### What pressure brings AlAgSe2 (I-42d) to the wanted lattice parameter c

We look for the pressure that brings the lattice parameter c of AlAgSe2 (I-42d) to 10.894 Å, allowing a deviation of 0.020 Å. Each run uses PBE in VASP. Only the settings 0, 1.5, 3 and 6 GPa are available for the runs, so the answer has to be one of these.

A first run is made at 0 GPa, and it gives 11.125 Å. The value so far is too high. Since pressure usually shortens the lattice parameters, the next setting to try is 3 GPa, which gives 10.882 Å. This meets the target of 10.894 Å within the tolerance, and the search ends.